The aim here is to find the thickness of a film with (100) faces at which LaAgSO (P4/nmm) has a band gap of 1.583 eV, within 0.020 eV. The calculations use PBEsol in SIESTA. For the structures, we relied on a prior relaxation with PBE. Runs exist for 4.1, 8.2, 12.3 and 16.4 Å and for no other settings.

We start at 8.2 Å, which gives 1.504 eV. This is too low. A single run can't tell us which way to move, so the next run is at 12.3 Å, giving 1.212 eV. The last step went the wrong way, so the next run is on the other side, at 4.1 Å. It gives 1.580 eV. This hits the target. The setting is 4.1 Å, with a value of 1.580 eV, found in three runs.

To keep track, the runs above are listed again in the table, in the same order in which they were made.

| thickness (Å) | band gap (eV) |
|---|---|
| 8.2 | 1.504 |
| 12.3 | 1.212 |
| 4.1 | 1.580 |